The task: among 14 films that contain aluminium, find one with an ionisation energy of 3.924 eV, within 0.090 eV. Each candidate takes an r2SCAN calculation in the unnamed code, run one after another. The structures themselves were relaxed with PBE, not with the method used for the values.

Here is the band gap of each candidate, as found in earlier calculations.

```
candidate,crystal structure,film,band gap (eV)
AlWMo2N4(010),Cm,6.2 Å,0.24
ScAlGaN3(010),C2/c,9.3 Å,1.76
Al2O3(100),Pbcn,10.6 Å,4.65
AlGaPN(11-20),R3m,7.0 Å,0.92
Al5P3N2(11-20),R3m,7.2 Å,1.90
Sc3Al2N5(010),Immm,4.4 Å,1.65
Al2Ga2InSb5(11-20),R3m,8.9 Å,0.98
AlBAs2(11-20),R3m,9.3 Å,0.68
AlGaInBSb4(010),Cm,8.5 Å,0.97
ScAlIn2N4(010),Cm,3.4 Å,1.94
K2NaAlAs2(010),Ibam,15.1 Å,1.15
AlIn2As2N(100),Imm2,3.8 Å,0.99
Al5InN6(10-10),P31m,14.4 Å,2.91
Al3InSb2P2(010),Cm,4.2 Å,2.00
```

For films that contain aluminium, earlier results suggest that the ionisation energy is mostly higher when the band gap is larger. We let this guide the search. The first candidate is Al3InSb2P2(010), with an ionisation energy of 5.631 eV. The result is above the target, so we move to a smaller band gap. The crystal AlWMo2N4(010), at 0.24 eV, gives 4.012 eV. So this is the crystal we wanted, found after two runs.